For AlP (zinc blende), which biaxial strain in the (001) plane gives a volume per atom of 20.16 Å³? Within 0.05 Å³ is close enough. Calculations with PBEsol in ABINIT will tell. Runs are only possible at -4.5, -3, -1.5 and 0 %.

We start at 0 %. The result is 20.45 Å³. The result so far is too high. Physics gives a guide here: stretching a crystal usually gives it more volume. Following it, we choose −1.5 % and obtain 20.14 Å³. That lies within the tolerance. The search is complete after two runs.